**Tuning the band gap of MoS2 (single layer) by biaxial strain in its plane**

Target: a band gap of 1.27 eV for MoS2 (single layer), to within 0.04 eV. Variable: biaxial strain in its plane. Calculations: RPBE, SIESTA. Calculations are available only at -2.4, -1.2, 0, +1.2 and +2.4 %.

At 0 %, the calculation yields 1.51 eV.

This is too high. The direction of the dependence is not yet known, so a second run is made at -1.2 %. It gives 1.75 eV.

A straight line through the last two runs reaches the target at about +1.2 %. The nearest available setting is +1.2 %, which gives 1.25 eV.

The deviation from the target 1.27 eV is within the tolerance, so the search stops here.

All runs described above are listed below in the order in which they were carried out.

| strain (%) | band gap (eV) |
|---|---|
| 0 | 1.51 |
| -1.2 | 1.75 |
| 1.2 | 1.25 |